At which biaxial strain in its plane does the electron affinity of Sb2Te2Se (single layer) come to 4.76 eV, within 0.04 eV? Calculations with PBE in the unnamed plane-wave code are used to answer this. Calculations are available only at the following settings: 0, +1.2, +2.4 and +4.8 %.

A first calculation at 0 % gives 4.38 eV. The search proceeds to +2.4 % and obtains 4.74 eV. This follows from the first run, made at the edge of the range, having returned too low a value, which left only one side to explore. That is close enough to 4.76 eV, and no further runs are made. In total two runs were needed.